The workflow varies the thickness of a film with (001) faces for Pt (fcc). It stops when the calculated mean nearest-neighbour distance is within 0.001 Å of 2.710 Å. All runs use LDA in Quantum ESPRESSO. Only the settings 3.9, 5.9, 7.8 and 9.8 Å are available for runs.

At 7.8 Å, the first run gives 2.712 Å.

The value is too high. One run is not enough to know which way to go. A second run at 5.9 Å provides this. It gives 2.710 Å.

This value lies within the tolerance. The search is complete after two runs.